For YbWSnO6 (P4mm), which pressure gives a density of 8.291 g/cm³, within 0.020 g/cm³? We answer this with calculations in VASP 6.6.1, using PBEsol. A run may be requested at 0, 3, 6 and 9 GPa, but not at any other setting.

A first calculation at 0 GPa yields 7.935 g/cm³. The current value is too low. It is known that pressure raises the density, so the appropriate next step is 6 GPa, for which the value is 8.187 g/cm³. A linear estimate from the last two runs puts the target at roughly 8.5 GPa. We therefore run at 9 GPa, the closest available setting, and obtain 8.303 g/cm³. The result falls within the tolerance, so no further runs are needed. In all, three runs were made.